## Search among crystals of four elements for a given formation energy

The question is which of 10 crystals of four elements reaches a formation energy of -0.861 eV/atom, within 0.080 eV/atom. Candidates are calculated one after another using WC in SIESTA 5.4.2.

The table gives the mean atomic mass of each candidate, known in advance.

\begin{tabular}{lr}
\hline
candidate & mean atomic mass (u) \\
\hline
Ti2NbSnO8 (Imm2) & 36 \\
Sr2ZrTiO6 (I4/m) & 41 \\
MgPb2Se2S (P3m1) & 105 \\
Ti4Sn2CN (P-3m1) & 57 \\
Ba3Ti2PbO9 (Cmmm) & 57 \\
AlInSbAs (Pm) & 85 \\
Hf3Nb2SiN6 (P-3m1) & 69 \\
HfTiPb2O6 (R3m) & 74 \\
Y6ZnSiN8 (Pm) & 46 \\
SrCdPF (P4/nmm) & 63 \\
\hline
\end{tabular}

Guide for the choice: in earlier results for crystals of four elements, mean atomic mass and formation energy mostly rise together, a higher mean atomic mass with a higher formation energy.

The first candidate is Ba3Ti2PbO9. Its formation energy comes out as -2.905 eV/atom. That is below the target, so the next candidate should have a higher mean atomic mass: MgPb2Se2S, whose mean atomic mass is 105 u. It gives -0.866 eV/atom. This is the crystal sought, and the search ends.